## Finding the right pressure for a chosen mean nearest-neighbour distance in AlAs (zinc blende)

We set out to find which pressure gives AlAs (zinc blende) a mean nearest-neighbour distance of 2.3914 Å, within 0.0040 Å, by calculating with GFN1-xTB in tblite. The choice is limited, as the calculations can be carried out only at 0, 2, 4 and 8 GPa.

Starting at 0 GPa, we obtain 2.4153 Å.
Because pressure usually brings the atoms closer together, a value that is too high points towards 2 GPa. Running that setting yields 2.3937 Å.
This falls within the tolerance of the target, and the search ends after two runs.